The goal is a mean nearest-neighbour distance of 1.8540 Å for Co2C (Pnnm), within 0.0010 Å. We change the thickness of a film with (100) faces and calculate the mean nearest-neighbour distance with PBEsol, using VASP 6.6.1. Only the settings 4.3, 6.5, 8.6 and 10.8 Å can be used for the runs.

First we calculate at 10.8 Å. This gives 1.8643 Å.

The result of the first run, at an end setting, is too high. This leaves settings on one side only. So 6.5 Å is the next choice. It gives 1.8545 Å.

At 6.5 Å we get 1.8545 Å. This meets the target of 1.8540 Å. It took two runs.